Target: a mean nearest-neighbour distance of 2.382 Å for ZrTiInN (P-6m2), within 0.001 Å, reached by adjusting the biaxial strain in the (0001) plane. Each run is a MACE-MPA-0 calculation in MACE. No settings other than -2.25, -1.5, -0.75 and 0 % are available for runs.

At -2.25 %, the first result is 2.373 Å. The value so far is too low. Since stretching a crystal usually moves its atoms apart, -1.5 % was run next. It gave 2.378 Å. A straight line through the two latest results meets the target at about -0.90 %. The setting -0.75 % is taken as nearest and gives 2.382 Å. This is within the tolerance of the target, and the search ends.